### The pressure required for a set density in Cs2InCuI6 (Fm-3m)

For Cs2InCuI6 (Fm-3m), the density depends on the pressure. Using PBE in VASP, we search for the pressure that gives 5.129 g/cm³, within 0.040 g/cm³. Consider only 0, 1, 2 and 4 GPa, since runs at any other setting are not possible here.

Start with 0 GPa. The result is 4.893 g/cm³.

The value so far is too low. Since pressure raises the density, the next setting is 1 GPa. It gives 5.117 g/cm³. Since this agrees with the target 5.129 g/cm³ within the tolerance, the search stops here.